### Looking among crystals that contain strontium for a given elastic constant C13

Among 14 crystals that contain strontium, we look for one with an elastic constant C13 of 43 GPa, to within 3 GPa. Each candidate is calculated in turn with PET-OMat-S, using UPET.

Before choosing, we list the volume per atom of each candidate, which earlier calculations have already provided.

| candidate | structure | volume per atom (Å³) |
|---|---|---|
| Sr2MnPtO6 | P4/mmm | 12.6 |
| SrAl2Ag | P4/mmm | 22.3 |
| SrGa2CdPd | P4/nmm | 22.5 |
| SrFe2SnO6 | P4/mmm | 11.8 |
| SrLaFe2O5 | P4/mmm | 13.6 |
| SrZnO2 | P4/mmm | 14.3 |
| Sr2MgS3 | P-3m1 | 24.3 |
| SrZrPd2P2 | R3m | 21.3 |
| BaSrMg4 | P6_3mc | 32.4 |
| SrHfBi2Sb4 | P4/mmm | 28.5 |
| SrFe2PbO6 | P4/mmm | 12.0 |
| Sr4HgSnS6 | P-3m1 | 26.5 |
| SrSnSe2 | R-3m | 30.0 |
| Na4SrSe2I2 | P4/mmm | 36.4 |

We are guided by earlier results for crystals that contain strontium, in which those with a larger volume per atom mostly show a lower elastic constant C13. Our first choice is SrFe2SnO6. The result is 104 GPa. That is too high, so we turn to a crystal with a larger volume per atom: SrHfBi2Sb4, whose volume per atom is 28.5 Å³. It gives 44 GPa. That matches the target of 43 GPa, so this crystal is the one sought.